Target: a minimum direct gap of 2.621 eV ± 0.010 eV for Sr2ZrTiO6 (I4/m). Parameter varied: biaxial strain in the (110) plane. Method: PBEsol, VASP. The protocol allows calculations at -3, -1.5, 0, +1.5 and +3 % and at no intermediate or further settings.

An initial run at 0 % returns 2.696 eV. Too high. To learn which direction lowers it, the next run is at -1.5 %, which gives 2.743 eV. Drawing a straight line through the two latest results puts the target near +2.4 %, so the next run is at +3 %. It gives 2.530 eV. A straight line through the last two runs reaches the target at about +1.1 %. The nearest available setting is +1.5 %, which gives 2.616 eV. This is within the tolerance, and the search ends.

All calculations performed are summarised in the following table, in chronological order.

```
strain (%),minimum direct gap (eV)
0,2.696
-1.5,2.743
3,2.530
1.5,2.616
```